### Pressure and the volume per atom of Si2SnCO8 (P3m1)

The runs below seek the pressure at which Si2SnCO8 (P3m1) has a volume per atom of 17.11 Å³, within 0.03 Å³. All of them were carried out with PBEsol in the unnamed code. Calculations in this data set can be run only at 0, 1.5, 3, 4.5 and 6 GPa, and no intermediate settings are available.

Starting at 0 GPa, the value obtained is 17.48 Å³.

The value so far was too high, and since pressure lowers the volume per atom, the search moved to 1.5 GPa, which gave 17.29 Å³.

A straight line through the last two runs reaches the target at about 2.9 GPa. The nearest available setting is 3 GPa, and the run there gives 17.12 Å³.

As this lies within the tolerance of the target, the search ended at this point.